Screening crystals that contain carbon for density

Which of 13 crystals that contain carbon has a density of 4.090 g/cm³, within 0.300 g/cm³? The density is calculated with r2SCAN in the unnamed plane-wave code, one candidate at a time. The mean atomic mass is already known for each candidate:

| candidate | structure | mean atomic mass (u) |
|---|---|---|
| Sn2C | P3m1 | 83.14 |
| ScCrC2 | P6_3/mmc | 30.24 |
| TiC3 | Cu3Au type | 20.98 |
| Be2C | antifluorite | 10.01 |
| H4CN2O | P-42_1m | 7.51 |
| Ta2C | R-3m | 124.64 |
| Ti3SiC2 | P6_3/mmc | 32.62 |
| SiC | P4/nmm | 20.05 |
| SiC | wurtzite | 20.05 |
| Ca2C | antifluorite | 30.72 |
| W2Se2C | P-3m1 | 107.53 |
| BeC2 | P6_3/mmc | 11.01 |
| Si3C3N8 | Pm | 16.60 |

For crystals that contain carbon, earlier results link the mean atomic mass to the density: where the mean atomic mass is higher, the density is mostly higher. The choice of candidates follows this.

1. A first calculation for ScCrC2 yields 4.908 g/cm³.
2. The target lies below this value, so TiC3, at a lower mean atomic mass of 20.98 u, is calculated next: 4.251 g/cm³.

This is the crystal that was looked for, and the search ends.